The question is at which biaxial strain in the plane normal to [001] the volume per atom of PbI2 (CdI2 type) comes to 42.69 Å³ to within 0.20 Å³. It is answered by calculations with r2SCAN+rVV10 in the unnamed code. No setting other than -4.79, -4.4, -4.2, 0, +0.91 and +4.47 % can be used in the runs.

At 0 % the first result is 42.34 Å³. At this stage the result is too low, and stretching a crystal usually gives it more volume. Setting +0.91 % is therefore run next. It gives 42.75 Å³. This meets the target of 42.69 Å³ within the tolerance, and the search stops here. Interpolated between neighbouring runs, exactly 42.69 Å³ falls at about +0.777 %.